# Searching crystals that contain hafnium for a given formation energy

The aim is to find, among 12 crystals that contain hafnium, a crystal whose formation energy is −2.360 eV/atom, to within 0.100 eV/atom. Candidates are calculated one after the other using r2SCAN in VASP 6.6.1.

Here are the candidates together with their mean nearest-neighbour distance, as found in earlier calculations.

| candidate | mean nearest-neighbour distance (Å) |
|---|---|
| HfSiGePbO8 (P-1) | 1.87 |
| HfNbW2Si4 (Pmm2) | 2.57 |
| HfWO4 (P2_13) | 2.05 |
| Hf4NbN5 (I4/mmm) | 2.22 |
| Ba2HfRuO6 (Fm-3m) | 2.19 |
| HfVO4 (P4/mmm) | 2.10 |
| Hf3Si3N8 (C2) | 1.79 |
| Hf3Ta3Al2C4 (P3m1) | 2.33 |
| ZrHfSi2O8 (Pm) | 1.73 |
| ZrHfMoN3 (I4mm) | 2.18 |
| Hf2MoSi6 (I4/mmm) | 2.64 |
| HfTi2Pb3Se9 (Cmmm) | 2.61 |

In earlier results for crystals that contain hafnium, the ones with a larger mean nearest-neighbour distance mostly had a higher formation energy as well. This serves as a guide for the search.

A first calculation for ZrHfSi2O8 yields a formation energy of −3.275 eV/atom. That is too low, so the next candidate has a larger mean nearest-neighbour distance: HfWO4, with 2.05 Å. It gives −2.308 eV/atom. This crystal is within the tolerance, and the search is complete.